For YSc2In2N5 (C2/m), we want the share of In replaced by Al that gives a density of 4.52 g/cm³ within 0.08 g/cm³. Calculations with SevenNet-0 in SevenNet settle this. The set of possible settings is limited to 0, 25, 50, 75 and 100 %.

Starting at 25 %, we get 5.84 g/cm³. Too high so far, and with one point the direction is unknown. The run at 0 % gives 6.22 g/cm³. That moved away from the target. We go to the other side instead, to 75 %, and get 5.02 g/cm³. That moved toward the target but not far enough. The next run, at 100 %, gives 4.54 g/cm³. This meets the target of 4.52 g/cm³ within the tolerance, so no further runs are needed. In total the search took four runs.

The table below lists every run described above, in the order in which it was made.

| share replaced (%) | density (g/cm³) |
|---|---|
| 25 | 5.84 |
| 0 | 6.22 |
| 75 | 5.02 |
| 100 | 4.54 |